Finding the biaxial strain in the (100) plane that gives Al4Ni3 (C2/m) a chosen in-plane stress

The task here is to find the biaxial strain in the (100) plane that brings the in-plane stress of Al4Ni3 (C2/m) to -2.14 GPa, with a tolerance of 0.40 GPa. The answer comes from calculations with EAM using LAMMPS 22 Jul 2025. Calculations are available only at the following settings: -2.4, -1.2, +1.2 and +2.4 %.

The first run, at +1.2 %, gives 2.12 GPa. The value so far is too high. Since more stretching needs more tensile stress, the next setting should lie on the side this indicates, so we try -1.2 %. It gives -2.41 GPa. With this, the target of -2.14 GPa is met within the tolerance, and the search is complete. Interpolated between the runs, the value would equal -2.14 GPa at about -1.06 %.